We determine the pressure at which the density of Ta2O5 (I4/mmm) reaches 5.667 g/cm³ to within 0.010 g/cm³, using PBE calculations performed with CP2K 2026.2. The set of settings at which runs were possible comprises 0, 2.5, 5 and 7.5 GPa and no others.

An initial calculation at 0 GPa yields 5.572 g/cm³. The current value is too low. As pressure raises the density, the appropriate next setting is 5 GPa, for which the calculation returned 5.766 g/cm³. A straight line through the last two runs reaches the target at approximately 2.4 GPa. The nearest available setting, 2.5 GPa, gives 5.670 g/cm³. The value thus meets the target of 5.667 g/cm³ within the stated tolerance, and the search ends here after three runs.